Calculations with PBE in VASP 6.6.1 determine the biaxial strain in the (001) plane that brings the strain normal to the plane of Ga2CuAgSe4 (I-4) to 2.4 % within 0.2 %. Of all settings, only -2, -1, +1 and +2 % can be used for runs.

Starting at -1 %, the result is 1.2 %.

The value so far is too low. Since a crystal that is stretched in a plane usually gets thinner across it, the next setting is -2 %, which gives 2.5 %.

That matches 2.4 % within tolerance, and the search stops here, after two runs.